**Share of Se replaced by S and the volume per atom of PbSe (rock salt)**

Calculations with PBE in Quantum ESPRESSO show at which share of Se replaced by S the volume per atom of PbSe (rock salt) comes to 27.9 Å³, within 0.1 Å³. The available settings are 0, 25, 50, 75 and 100 %. No others can be used.

A first run at 100 % gives 27.1 Å³. The search started from an extreme setting. That run gave a value that was too low. All remaining settings therefore lie on one side. The next choice was 50 %, which gave 28.6 Å³.

The last two runs define a straight line. It meets the target near 73 %. The nearest setting we can use is 75 %, which gives 27.9 Å³. This meets the target of 27.9 Å³ within the tolerance. The search ends after three runs.